### Targeting a prescribed minimum direct gap of Y6ScInN8 (R-3m) via the biaxial strain in the (10-10) plane

The target is a minimum direct gap of 0.724 eV ± 0.009 eV for Y6ScInN8 (R-3m). The biaxial strain in the (10-10) plane is varied and each setting is evaluated with PBEsol in Quantum ESPRESSO 7.5. Calculations are available only at the following settings: -3, -2, -1 and 0 %.

An initial run at 0 % gives 0.777 eV. With the first result, obtained at the end of the range, exceeding the target, the remaining candidates all lie on one side. -2 % follows and yields 0.668 eV. From a straight line through the last two runs, the target lies at about -1.0 %. The run at -1 %, the closest available setting, gives 0.724 eV. This meets the target of 0.724 eV within tolerance, and the search stops.